**The maximum zone-centre phonon frequency without LO shift of crystals of four elements and the search for a match**

Among 8 crystals of four elements, we seek one whose maximum zone-centre phonon frequency without LO shift is 709.45 cm⁻¹, within 20.00 cm⁻¹. Calculations with PET-OMat-S+D3(BJ) in UPET check the candidates one at a time. The volume per atom of every candidate is already known from earlier calculations. Here they are.

```
candidate,volume per atom (Å³)
Sb4S4I3Br (Pm),28.232
Al2InSb2As (Cm),28.583
TaNb2AsO10 (P-4),13.489
ScAlGaN3 (Imm2),9.741
YInTe2Cl2 (Pc),33.179
InBAsP (R3m),19.261
Cu2SiPbSe4 (I-4),24.191
ZrTi2VO8 (Cm),12.723
```

Among crystals of four elements, a larger volume per atom mostly goes with a lower maximum zone-centre phonon frequency without LO shift, according to earlier results. The search uses this to pick the next candidate.

The search begins with Al2InSb2As. The calculation gives 342.56 cm⁻¹. That is too low. So the next crystal should have a smaller volume per atom. We pick InBAsP, with 19.261 Å³. It gives 707.84 cm⁻¹. The result is within the tolerance of the target value. This crystal is the answer.